This memo reports a search among 12 crystals that contain calcium for one with a shortest interatomic distance of 1.88 Å, to within 0.04 Å. Candidates are calculated one after another with PBEsol using the unnamed code.

For guidance, the table gives the already known mean atomic mass of every candidate.

```
candidate                   mean atomic mass (u)
Ca3Pb (Cu3Au type)                            82
CaC2 (C2/c)                                   21
CaF2 (Pmc2_1)                                 26
CaCl2 (Pnnm)                                  37
CaSnS3 (R-3)                                  51
Ca2Si (Pnma)                                  36
CaVO3 (cubic perovskite)                      28
CaTiSe3 (cubic perovskite)                    65
Ca2RuO4 (Cmce)                                35
CaFe2As2 (I4/mmm)                             60
CsCaBr3 (cubic perovskite)                    83
Ca3As2 (P-3m1)                                54
```

Among crystals that contain calcium, a higher mean atomic mass has mostly gone with a larger shortest interatomic distance in earlier results, and the search uses this as a guide. A first calculation for CaTiSe3 returns 2.46 Å. With the result too high, the search moves to CaSnS3, whose mean atomic mass is 51 u, a lower value. It yields 2.55 Å. Contrary to the trend, CaSnS3 moves the result away from the target. The search proceeds with mean atomic mass as a rough guide only. Next, CaVO3, picked for its lower mean atomic mass of 28 u because the last value was too high. It returns 1.88 Å. That matches the target of 1.88 Å, and the search ends after three runs.